We search 13 point defects in crystals that contain aluminium for a maximum gap near the Fermi level of 1.628 eV within 0.080 eV, computing one candidate at a time with PBE in VASP.

The table below lists the distance to the site's neighbours of each candidate, taken from earlier calculations.

\begin{tabular}{lrrr}
\hline
candidate & crystal structure & defect & mean distance to neighbours (Å) \\
\hline
AlB2N3 & Imm2 & O-doped, cell of 30 atoms & 1.74 \\
Al2GaInN4 & Cm & 12.5\% Mg & 2.07 \\
LaYAl2O6 & R32 & Ti-doped, cell of 40 atoms & 2.06 \\
Sc4AlN5 & R-3m & Pb-doped, cell of 40 atoms & 2.28 \\
Al2SbAs & R3m & Te-doped, cell of 28 atoms & 2.74 \\
Al3GaIn2N6 & P3m1 & Zn-doped, cell of 48 atoms & 2.05 \\
Al5SbAs4 & R3m & S-doped, cell of 30 atoms & 2.50 \\
Al2AsP & P-4m2 & Ge-doped, cell of 32 atoms & 2.47 \\
Ga3AlAs4 & Pm & 16.7\% Zn & 2.46 \\
AlGa2N3 & P3m1 & O-doped, cell of 36 atoms & 2.00 \\
Ti2AlPt2P & R3m & Au-doped, cell of 24 atoms & 2.65 \\
Al6Sb4AsP & C222 & Si-doped, cell of 24 atoms & 2.45 \\
Al2GaBAs4 & Pm & Ge-doped, cell of 32 atoms & 2.58 \\
\hline
\end{tabular}

Past results for point defects in crystals that contain aluminium guide the search. In these crystals a larger distance to the site's neighbours mostly means a smaller maximum gap near the Fermi level.

1. The first candidate is Zn-doped Al3GaIn2N6, and its maximum gap near the Fermi level comes out as 1.091 eV.
2. That is too low, so the next candidate has a smaller distance to the site's neighbours: O-doped AlB2N3, with 1.74 Å. It gives 2.962 eV.
3. The last two points suggest, on a straight line, a distance to the site's neighbours of roughly 1.96 Å. Among the remaining crystals O-doped AlGa2N3 is closest, at 2.00 Å. Its result is 1.705 eV.

That matches the target of 1.628 eV, and the search ends after three runs.